Using PBE in SIESTA 5.4.2, we determine the share of Sr replaced by Mg at which SrO (rock salt) attains a mean nearest-neighbour distance of 2.6098 Å, to within 0.0200 Å. We compute this quantity only at 0, 25, 50, 75 and 100 %.

The search begins at 50 %, which yields 2.4301 Å. This is too low, and a single run does not show which way to go, so we add a second run at 25 %, which gives 2.5292 Å. A straight line through the last two runs reaches the target at about 5 %. The nearest available setting, 0 %, gives 2.6019 Å. The result meets the tolerance, and no further runs are needed.